# Identification of a crystal with a target electronic permittivity among crystals of space group R32 that contain oxygen

Among 11 crystals of space group R32 that contain oxygen, one is to be found whose electronic permittivity equals 4.3 within a tolerance of 0.1. The candidates are calculated one after another, with PBEsol in VASP 6.6.1.

Earlier calculations provide the minimum direct gap for every candidate, as given in the following table.

```
candidate   minimum direct gap (eV)
MgHfO3                        4.696
LaYAl2O6                      4.569
AlInO3                        2.784
LiTa2AgO6                     1.934
ScInO3                        3.076
LuYO3                         4.204
YInO3                         2.775
BaAl2B2O7                     4.763
KZn2BO3F2                     3.830
GaInO3                        1.777
RbBe2BO3F2                    6.083
```

For crystals of space group R32 that contain oxygen, earlier results indicate that the electronic permittivity is mostly lower where the minimum direct gap is larger. This trend is used in choosing the next candidate.

GaInO3 is calculated first. The result is 4.8.

This is too high, so a crystal with a larger minimum direct gap is taken next: LiTa2AgO6, whose minimum direct gap is 1.934 eV. It gives 6.3.

The rule of thumb is not followed by LiTa2AgO6, whose result lies further from the target. Factors other than the minimum direct gap must therefore play a part, and the search is continued. Since the result exceeds the target, the next candidate should have a larger minimum direct gap. LuYO3 is chosen (4.204 eV), and 4.3 is obtained.

This result is within the tolerance of the target, so the search among the crystals is complete.